Using PBE in VASP 6.6.1, we look for the biaxial strain in the (001) plane at which the volume per atom of YPbPS (P4/mmm) equals 24.35 Å³ to within 0.10 Å³. Keep in mind that calculations are available only at -1.2, 0, +1.2 and +2.4 %, so the answer has to be one of these settings.

The calculation at 0 % comes out at 24.67 Å³.

So far the result is too high. Recall that stretching a crystal usually gives it more volume. Following that, we try -1.2 % next and obtain 24.15 Å³. Between -1.2 % and 0 % there is no further setting to try, and neither of them is within the tolerance of the target, which lies between their results. The best we can report is -1.2 %, giving 24.15 Å³. If we draw a straight line between the two results, it crosses 24.35 Å³ near -0.7 %.